The question here is which thickness of a film with (10-10) faces gives KSnAs (P6_3mc) a mean nearest-neighbour distance of 2.8859 Å, to within 0.0030 Å. Calculations with r2SCAN, run in VASP, are used to answer it. Calculations are available only at the following settings: 3.6, 7.1, 10.7 and 14.2 Å.

A first calculation at 3.6 Å returns 2.7958 Å. At the outer end of the range, the first run fell short of the target. This leaves one direction open, and the protocol continues with 7.1 Å. The value obtained there is 2.8586 Å. The last step was not yet far enough. The next setting, 14.2 Å, lies beyond it and gives 2.8918 Å. The target is enclosed by the runs at 7.1 Å and 14.2 Å. A run at 10.7 Å, inside that range, gives 2.8844 Å. That is within the tolerance, and no further run is needed.